## Search over biaxial strain in the (0001) plane for a set mean nearest-neighbour distance of HfTiS4 (P-3m1)

The question is which biaxial strain in the (0001) plane brings the mean nearest-neighbour distance of HfTiS4 (P-3m1) to 2.5014 Å, within 0.0020 Å. Calculations with rev-vdW-DF2 in VASP answer it. Runs are possible only at -2, -1, 0, +1 and +2 %.

The first run, at 0 %, gives 2.4855 Å.

So far the result is too low. Since stretching a crystal usually moves its atoms apart, the next setting is +2 %. It gave 2.5015 Å.

This matches the target within the tolerance. The search ends here.

For an exact 2.5014 Å, interpolation between runs suggests about +1.99 %.